# Which of the crystals that contain tin has the wanted band gap

Goal: among 11 crystals that contain tin, one with a band gap of 2.93 eV, within 0.10 eV. The band gap is calculated per candidate with r2SCANh in VASP 6.6.1. These calculations start from structures relaxed with PBEsol.

For guidance we use the mean atomic mass, which is known for all candidates:

```
candidate	structure	mean atomic mass (u)
Ti3SnSe8	P-4	74.5
SnO2	Pbcn	50.2
Ba4ZrTiSn2O12	I4/mmm	55.9
SiSn	wurtzite	73.4
Mg4SiGeSn2N8	P1	34.2
Ti4Pt4Sn3Pb	P-43m	127.9
Ba2ZrSnO6	P4/mmm	58.1
ZrSnPb2O6	P4/mmm	72.0
CsKSnF6	P3m1	45.0
CaCdCu4Sn2S8	P-42m	56.3
Si2GeSn	Cm	61.9
```

Among crystals that contain tin, a higher mean atomic mass has mostly gone with a smaller band gap in earlier results. The search uses this to choose candidates.

For SiSn, the first candidate, the calculation gives 0.92 eV. This is too low, so the next candidate has a lower mean atomic mass: SnO2, with 50.2 u. It gives 2.88 eV. The calculation for SnO2 gives 2.88 eV, which meets the target. In total the search needed two runs.